The target is a volume per atom of 12.531 Å³ for Zn5NiO6 (P3m1), with a tolerance of 0.020 Å³. The biaxial strain in the (0001) plane is varied, and each setting is calculated with CHGNet 0.3.0 in the chgnet package. Only the values -2, -1, 0, +1 and +2 % can be sampled in the calculations.

The starting point is 0 %. It gives 12.412 Å³. The value so far is too low. We know that stretching a crystal usually gives it more volume. The next run therefore used +1 %. It gave 12.518 Å³. This result lies close enough to the target of 12.531 Å³. The search stops after two runs.